Which of the crystals that contain platinum has the wanted density

This search looks among 15 crystals that contain platinum for one with a density of 16.857 g/cm³, within 0.400 g/cm³. Candidates are calculated one by one with LDA in Quantum ESPRESSO. All candidates have a known mean atomic mass. The table gives these values.

```
candidate      structure  mean atomic mass (u)
SrPt2O6            P-31m                  63.8
Li2GaPt            F-43m                  69.7
Hf3Pt           P6_3/mmc                 182.6
AgPt             WC type                 151.5
Al3PtRhIr           P4mm                  95.2
CoPtSi      half-Heusler                  94.0
Ag2Au3Pt            P4mm                 167.0
HfPtSi      half-Heusler                 133.9
PdPtTe2Se2          P2/m                 119.1
Ni2PdPtSi2          P3m1                  79.2
Cd4Pt               Ccce                 128.9
In2Pt       antifluorite                 141.6
Cu3Pt2             P-3m1                 116.2
Al7Pt3             Im-3m                  77.4
NiPt              P4/mmm                 126.9
```

Among crystals that contain platinum, a higher mean atomic mass mostly goes with a higher density. This follows from earlier results and guides the search.

For Ag2Au3Pt, the first candidate, the calculated density is 17.314 g/cm³. This is too high, so the next candidate has a lower mean atomic mass: AgPt, with 151.5 u. It gives 16.480 g/cm³. This matches the target of 16.857 g/cm³. The search stops with this crystal.